We look for the strain along [111] under uniaxial stress at which the uniaxial stress of BeSe (zinc blende) reaches -2.572 GPa, within 0.200 GPa, and answer this with LDA calculations in GPAW. At present the workflow accepts just the settings -1.5, -0.75, +0.75 and +1.5 %.

Our first run uses -0.75 % and returns -1.250 GPa. The last run leaves the value too high. It is known that more stretching needs more tensile stress. Accordingly, the next run takes -1.5 %, giving -2.525 GPa. The result matches -2.572 GPa within the tolerance, and the search stops after two runs.